Among 9 crystals of space group I4mm that contain silicon, one with a density of 9.81 g/cm³, within 0.20 g/cm³, is wanted. Calculations with PBE in VASP treat one candidate at a time. For each candidate, the mean atomic mass is known in advance, as listed below.

| candidate | mean atomic mass (u) |
|---|---|
| LaIrSi3 | 83.08 |
| ZrWSi | 101.05 |
| Si4Se3 | 49.89 |
| CsLiSi2 | 49.01 |
| HfSiO4 | 45.10 |
| PrBe3Si | 39.21 |
| SiBi2Te5 | 135.51 |
| IrRuSi3 | 75.51 |
| SiN | 21.05 |

Earlier results for crystals of space group I4mm that contain silicon show that those with a higher mean atomic mass mostly have a higher density. This trend guides the choice of the next candidate.

1. A first calculation for LaIrSi3 gives a density of 7.55 g/cm³.
2. The next candidate, ZrWSi, has a higher mean atomic mass of 101.05 u, since the last result was too low. It gives 9.74 g/cm³.

The tolerance is satisfied. The search ends with this crystal.